This page tracks a search for the strain along [1-100] under uniaxial stress that brings the uniaxial stress of InGaZnO4 (R3m) to −2.43 GPa within 0.20 GPa, with each run done in SIESTA at the LDA level. Runs are only possible at the following settings: -1.5, -0.75, +0.75 and +1.5 %.

A first run at +1.5 % comes out at 2.34 GPa. Our current value is too high. Physics points the way here: more stretching needs more tensile stress. Following that, we moved to −0.75 % and obtained −1.15 GPa. The linear estimate from the last two runs is about −1.58 %. The closest setting we can use is −1.5 %, which yields −2.30 GPa. The result is within the tolerance, which completes the search after three runs.